A target effective hole mass among single layers

One at a time, 14 single layers are calculated with LDA in PySCF 2.15.1 until one shows an effective hole mass of 0.362 mₑ, within 0.010 mₑ. Structural relaxation preceded these calculations and was done with PBE+D3(BJ). Listed below is the band gap of each candidate, taken from earlier calculations.

```
candidate  band gap (eV)
GaInSe3              0.3
SnS2                 1.4
MoS2                 1.8
As2Se3               0.7
PtSnS4               1.3
WMoSe4               1.5
Bi2S3                1.3
BiSbTe3              0.8
AuI                  1.7
HfS3                 1.0
CdI2                 2.3
Sn3Se4S2             0.8
Sb2TeSeS             0.9
GeSn3Se8             0.3
```

Since earlier results for single layers show a larger band gap mostly going with a larger effective hole mass, the candidates are chosen accordingly.

First comes WMoSe4, with an effective hole mass of 0.516 mₑ. Next, because the value is too high, comes BiSbTe3, whose band gap of 0.8 eV is smaller. Its result is 0.355 mₑ. The crystal thus meets the target within the tolerance, and the search ended.